The aim was to find which of 11 crystals of space group P-42m has an effective hole mass of 1.5 mₑ, within 0.1 mₑ. Candidates were calculated one after another using PBEsol in VASP.

For each candidate, the band gap has been calculated previously. The values are collected below.

| candidate | band gap (eV) |
|---|---|
| Y2ScAlN4 | 0.850 |
| Cd4Te2SeS | 0.419 |
| TaNbCu6S8 | 1.740 |
| B4SbAs2P | 0.791 |
| Sc6AlInN8 | 2.156 |
| AlGaB2As4 | 0.606 |
| Al4Bi2SbAs | 0.300 |
| TaNbCu6Se8 | 1.412 |
| Au8SO3 | 0.417 |
| Na2HgI4 | 1.939 |
| TaNbCu6Te8 | 0.941 |

Earlier results for crystals of space group P-42m show that those with a larger band gap mostly have a larger effective hole mass. This trend guides the choice of candidates.

For the first candidate, TaNbCu6S8, the effective hole mass came out as 0.8 mₑ. With the result below the target, we turned to Sc6AlInN8, whose band gap of 2.156 eV is larger. It yielded 3.0 mₑ. Drawing a straight line through the last two results gives a band gap of about 1.872 eV for the target. We chose Na2HgI4, at 1.939 eV, and obtained 1.0 mₑ. After three runs, no candidate met the search criterion. The values obtained, together with the selection rule, place the band gap of the sought crystal between 1.939 eV and 2.156 eV. No remaining untested crystal has a band gap in that range. The nearest value, 1.0 mₑ, was obtained for Na2HgI4.